Finding the share of Zn replaced by Mg that gives Zn4SeS3 (Pmm2) the wanted lattice parameter c

For Zn4SeS3 (Pmm2), we look for the share of Zn replaced by Mg at which the lattice parameter c comes to 5.499 Å, allowing 0.010 Å either way. We use PBEsol in GPAW for each calculation. For this question, the runs are limited to 0, 25, 50 and 75 %. Other settings cannot be computed here.

We start at 50 % and get 5.595 Å. That is too high, and one run alone does not tell us which way to go, so we make a second run at 0 %. It gives 5.420 Å.

If we draw a straight line through the last two results, it hits the target at about 23 %. We run the nearest available setting, 25 %, and get 5.502 Å. That is close enough to the target of 5.499 Å, so the search stops here after three runs.